Calculations with the unnamed plane-wave code, using PBEsol, are performed candidate by candidate in order to find which of 12 crystals of space group C2/m has a mean nearest-neighbour distance of 2.263 Å, within 0.040 Å.

The mean atomic mass is already known for every candidate and is listed in the following table.

| candidate | mean atomic mass (u) |
|---|---|
| VAu4 | 167.8 |
| ZrTi4N5 | 35.3 |
| ZnCd2C3N6 | 34.2 |
| Na3Y2ScO6 | 32.3 |
| Cs4ZrHfI8Br4 | 118.7 |
| In3Au2 | 147.7 |
| Cu5Pt | 85.5 |
| Sc6As2S | 50.2 |
| Na2Nb4O11 | 34.9 |
| Ba2Nb2O7 | 52.0 |
| Ni2Ag3 | 88.2 |
| LiGaCo2O4 | 32.3 |

In earlier results for crystals of space group C2/m, the mean atomic masses and mean nearest-neighbour distances have mostly risen together, a higher mean atomic mass usually meaning a larger mean nearest-neighbour distance. The selection follows this pattern.

The first candidate is Ni2Ag3, whose mean nearest-neighbour distance comes out at 2.531 Å. To lower the result, a candidate with a lower mean atomic mass is needed, and Sc6As2S (50.2 u) is calculated next, giving 2.608 Å. Against expectation, Sc6As2S lies further from the target than before, which shows that the mean atomic mass alone does not decide the outcome. We proceed with the search. The next candidate, Na3Y2ScO6, has a lower mean atomic mass, namely 32.3 u, since the last result was too high. Its value is 2.240 Å. The result agrees with the target of 2.263 Å to within the tolerance, so this crystal is the one required.